### Which of the crystals of space group P3m1 comes closest to a target longitudinal speed of sound

Which of these 13 crystals of space group P3m1 has a longitudinal speed of sound of 6.1 km/s, give or take 0.2 km/s? One candidate at a time, PET-OMat-S calculations in UPET answer that. Here is the mean nearest-neighbour distance for each candidate, taken from earlier calculations:

| candidate | mean nearest-neighbour distance (Å) |
|---|---|
| Mg3Hg3SeS5 | 2.524 |
| NiAg2Sn | 2.688 |
| Mg2Hg4Te3S3 | 2.654 |
| FeCoNi9Pt | 2.482 |
| CoIrRuSi6 | 2.377 |
| TiAlN2 | 1.941 |
| NbAlC2 | 2.056 |
| TaNbCrN3 | 2.130 |
| Si4GeC | 2.143 |
| TiCo6Si3Pb3 | 2.480 |
| Co10NiPd | 2.459 |
| AlCuAg | 2.619 |
| Ta2W3CN4 | 2.198 |

The choice is guided by a trend seen in earlier results for crystals of space group P3m1: a larger mean nearest-neighbour distance mostly goes with a lower longitudinal speed of sound.

Starting with TiAlN2, the result is 9.3 km/s. To bring the value down, CoIrRuSi6 is next, as its mean nearest-neighbour distance is larger (2.377 Å). The result is 5.8 km/s. With the last result too low, Ta2W3CN4 follows (mean nearest-neighbour distance 2.198 Å, which is smaller), and it gives 6.2 km/s. It falls within the tolerance, so the crystal has been found.